**Locating a desired formation energy among crystals that contain aluminium**

I searched 13 crystals that contain aluminium for a formation energy of -1.09 eV/atom within 0.10 eV/atom. The formation energy of each candidate was computed individually with SevenNet-l3i5 in SevenNet.

For each candidate, the volume per atom was already available from earlier calculations. These values are as follows.

```
candidate,structure,volume per atom (Å³)
Li2AlGa2As,P3m1,18.238
NbMn2Al,Heusler,13.580
AlGa4InN6,Cm,12.177
Sc2AlInN4,P2/m,11.261
Al4CoNi2Rh,Pmmm,12.519
Al6As5P,P31m,22.983
Y6Al2N,Fm-3m,24.267
YSc2Al3O9,Cmmm,9.993
Al4In4Sb3AsP4,Cm,27.297
Lu2AlGaO6,Cm,12.030
Al2InAsN2,P3m1,16.073
TiAl6W,P4/mmm,15.341
AlGaPbO4,Cc,15.258
```

Earlier results show a tendency among crystals that contain aluminium: a larger volume per atom mostly goes with a higher formation energy. This served as a guide for the choice. I began with Al4In4Sb3AsP4, which gave -0.27 eV/atom. To bring the value down, I chose Al6As5P, whose volume per atom is smaller at 22.983 Å³. Its result was -0.52 eV/atom. A straight line through the last two results put the target at a volume per atom of about 13.147 Å³. Of the remaining candidates, NbMn2Al came nearest (13.580 Å³) and gave -0.29 eV/atom. NbMn2Al did not follow the expected trend, and its result lies further from the target. Factors other than the volume per atom evidently play a part. As the result was above the target, the next candidate needed a smaller volume per atom. Sc2AlInN4, with 11.261 Å³, gave -1.10 eV/atom. Its value matches the target of -1.09 eV/atom within the tolerance, so this is the crystal I was looking for.